For Mn (bcc) we search for the pressure that gives a lattice parameter a of 2.7929 Å within 0.0020 Å. Each run is a PBE calculation in GPAW. The setup allows runs at 0, 3, 6 and 9 GPa and at nothing in between.

The first run, at 0 GPa, gives 2.8030 Å. The value so far is too high. Since pressure usually shortens the lattice parameters, the next setting to try is 6 GPa, which gives 2.7816 Å. From the last two runs, a straight line predicts the target at roughly 2.8 GPa. The nearest setting on offer is 3 GPa. It yields 2.7920 Å. That is close enough to 2.7929 Å to count, so the search ends after three runs.